This experiment determines, with PBE in FLEUR MaX-R8.1, the biaxial strain in its plane at which Zr4Se3S5 (single layer) has a band gap within 0.02 eV of 0.76 eV. The structures used here come from an earlier relaxation carried out with PBEsol. The protocol allows calculations at 0, +0.8, +1.6 and +3.2 % and at no intermediate or further settings.

First setting: 0 %. Result: 0.68 eV. Since the result at the extreme setting was already too low, the search continues on the one remaining side with +1.6 %, which gives 0.87 eV.

On a linear estimate the target lies at about +0.67 %. Of the settings available, +0.8 % is nearest. It gives 0.77 eV. This meets the target of 0.76 eV within the tolerance, and the search stops here.